**Which biaxial strain in the plane normal to [001] sets the minimum direct gap of AlAs (zinc blende) to a given value**

The aim is the biaxial strain in the plane normal to [001] at which AlAs (zinc blende) has a minimum direct gap of 1.60 eV (tolerance 0.07 eV). Runs were done with PBEsol in the unnamed plane-wave code. The setting can only take the values -4.9, -4.02, -0.51, 0, +0.38, +1.21, +3.74 and +4.88 %.

Starting at 0 % gives 1.91 eV. Too high. With a single point the direction is unknown, so a second run at +4.88 %: 1.25 eV. A straight line through the last two runs hits the target at about +2.29 %. The nearest available setting is +1.21 %, which gives 1.74 eV. The target lies between the results at +1.21 % and +4.88 %, so next is +3.74 %: 1.40 eV. Between +1.21 % and +3.74 % there is no other available setting, and the target, 1.60 eV, lies between their results without either one being within the tolerance. +1.21 % comes closest with 1.74 eV. Interpolating linearly gives roughly +2.25 % for the target.

The full list of runs, in order of execution:

| strain (%) | minimum direct gap (eV) |
|---|---|
| 0 | 1.91 |
| 4.88 | 1.25 |
| 1.21 | 1.74 |
| 3.74 | 1.40 |